Finding the biaxial strain in the (100) plane that gives SrSnO3 (I4/mcm) its desired strain normal to the plane

At which biaxial strain in the (100) plane does the strain normal to the plane of SrSnO3 (I4/mcm) reach 1.17 %, within 0.20 %? Calculations with rigid-ion Morse in LAMMPS are used to answer this question. Within this study, a crystal can be computed at -3, -1.5, +1.5 and +3 % only.

At +3 %, the starting point, the calculation returns -1.96 %.
It is well established that a crystal that is stretched in a plane usually gets thinner across it. As the current result was too low, the setting +1.5 % was the sensible next choice, and it returned -1.02 %.
Drawing a straight line through the last two points places the target near -2.0 %. The run is made at -1.5 %, the nearest possible setting, and returns 1.10 %.
The value is acceptably close to 1.17 %, and no further runs are required.